To find the strain along [001] under uniaxial stress that gives NaNO2 (Imm2) a uniaxial stress of 0.49 GPa within 0.10 GPa, I ran a series of MACE-MPA-0+D3(BJ) calculations with MACE. I could run the calculations only at the following settings: -1.6, -0.8, +0.8 and +1.6 %.

The starting point was -1.6 %, where the value came out as -1.21 GPa. The last result was too low, and because more stretching needs more tensile stress, the following run used -0.8 %. It returned -0.58 GPa. From a straight line through the previous two runs, I estimated about +0.56 %. The nearest setting available was +0.8 %, where the value came out as 0.52 GPa. The result meets the target of 0.49 GPa within the tolerance, which ended the search after three runs.